**Sc3Al2N5 (C2/m): finding the strain along [100] under uniaxial stress that gives a target minimum direct gap**

At which strain along [100] under uniaxial stress does the minimum direct gap of Sc3Al2N5 (C2/m) come to 1.383 eV, within 0.007 eV? This is determined here by calculations with PBEsol, carried out in VASP 6.6.1. Runs can be performed at -0.75, 0, +0.75 and +1.5 %, and at no settings in between.

At 0 %, the first calculation gives a value of 1.427 eV. To learn which way the value moves, a second run is made at −0.75 %, since the result so far is too high. This run gives 1.473 eV. A straight line through the last two runs reaches the target at about +0.72 %. The nearest available setting is +0.75 %, which gives 1.379 eV. That value is close enough to the target of 1.383 eV, and no further runs are needed.